Which pressure gives TaInO2 (R-3m) a density of states near the Fermi level of 0.436 states/eV per atom, within 0.007 states/eV per atom? Calculations with PBEsol in Quantum ESPRESSO 7.5 will tell us. Before guessing, remember that the setting can only be 0, 5, 10 and 15 GPa, because those are the runs we are able to do.

Our first run is at 15 GPa, and it returns 0.292 states/eV per atom. Look at where we started: an end of the range, and the value was already too low. Only one direction is left, so we go to 5 GPa, which gives 0.365 states/eV per atom.

Still short of the target after that step, so the next run goes further, to 0 GPa. It gives 0.436 states/eV per atom. Here the result is inside the tolerance, and the search is done after three runs.